Which of 9 crystals that contain zinc has a formation energy of −0.6548 eV/atom, within 0.0400 eV/atom? We calculate the formation energy one candidate at a time with PBEsol in the unnamed plane-wave code. The table lists the mean nearest-neighbour distance of each candidate from earlier calculations.

```
candidate   structure  mean nearest-neighbour distance (Å)
ZnSnSbP            Cc                                2.469
ZnBe6Ni          R-3m                                2.181
ZnSe           P6_3mc                                2.439
Zn3HgS4          P3m1                                2.340
ZnCd5O6          P31m                                2.092
ZnSiAs2         I-42d                                2.384
MgZnO2            R3m                                1.971
Zn2Sn2SbP3         C2                                2.433
ZnSnSb2         I-42d                                2.675
```

We use a trend from earlier results for crystals that contain zinc: where the mean nearest-neighbour distance is larger, the formation energy is mostly higher.

The first candidate is ZnSnSbP. Its formation energy comes out as −0.0835 eV/atom. Too high. Next is Zn3HgS4, whose mean nearest-neighbour distance is smaller, at 2.340 Å. The result is −0.6456 eV/atom. That is the crystal we were after. The search ends.